This entry determines, by Stillinger-Weber calculations in LAMMPS 22 Jul 2025, the biaxial strain in the (001) plane at which HgSe (zinc blende) attains a density of 8.33 g/cm³ within 0.01 g/cm³. Only the settings -1.2, 0, +1.2 and +2.4 % are open to calculation.

The first run, at 0 %, gives 8.25 g/cm³. With the value too low at this point, I use the fact that stretching a crystal usually lowers its density. Accordingly I run -1.2 % next, which gives 8.33 g/cm³. This result lies close enough to 8.33 g/cm³, and the search ends after two runs.